**BaTeCNCl (P2_1/m): solving for the biaxial strain in the (100) plane that yields a given mean nearest-neighbour distance**

The question here is at which biaxial strain in the (100) plane the mean nearest-neighbour distance of BaTeCNCl (P2_1/m) reaches 2.100 Å, within 0.001 Å. We answer it with PET-OMat-S calculations in UPET. The settings available for a run are -2.4, -1.2, 0, +1.2 and +2.4 %, and nothing in between.

The first run, at +1.2 %, gives 2.093 Å. The current result is too low. It is known that stretching a crystal usually moves its atoms apart, so the search continues with +2.4 %. This gives 2.100 Å. That is close enough to 2.100 Å, and the search ends after two runs.